The biaxial strain in the (0001) plane at which the band gap of GaAlN2 (R3m) equals 2.721 eV within 0.010 eV is sought. Calculations are carried out with rev-vdW-DF2 in VASP 6.6.1. Runs are restricted to the settings -1.6, -0.8, 0, +0.8 and +1.6 %.

The initial setting is −0.8 %, for which the calculation gives 2.677 eV.

The result is too low, and one run does not show which way the setting should be changed. A second run is therefore made at −1.6 %, giving 2.720 eV.

The search therefore ends, the target of 2.721 eV having been reached within the tolerance after two runs.